**Which of the crystals of three elements meets a density target**

Target density 2.4 g/cm³, tolerance 0.3 g/cm³, among 13 crystals of three elements. Calculations one candidate at a time, MACE-MPA-0 in MACE. Each candidate's mean atomic mass is already available:

```
candidate,structure,mean atomic mass (u)
MgSiP2,Pna2_1,28.6
Ti2ZnNi,P4/mmm,55.0
MnAl2Te4,I-42m,88.5
Fe2PdPt,Pmmm,103.3
InBSb2,Cm,92.3
Ga5InAs6,Cm,76.1
Ba3LaPb2,Immm,160.9
AlIn3P4,Cm,61.9
LiRhO2,R-3m,35.5
Zn6CuO7,R3m,40.6
CoNi2Cu,P3m1,60.0
Li3PS4,I-42m,22.5
Al5CoW2,P4/mmm,70.2
```

Among crystals of three elements, those with a higher mean atomic mass have mostly had a higher density in earlier results. The choice follows this trend.

1. For Ga5InAs6, calculated first, the result is 5.1 g/cm³.
2. Since the value is above the target, Zn6CuO7 follows, with its lower mean atomic mass of 40.6 u. It gives 5.5 g/cm³.
3. Zn6CuO7 does not follow the rule of thumb: its result is further from the target. Other factors besides the mean atomic mass play a part. Since the value is above the target, MgSiP2 follows, with its lower mean atomic mass of 28.6 u. It gives 2.2 g/cm³.

This crystal is the one sought. Search complete.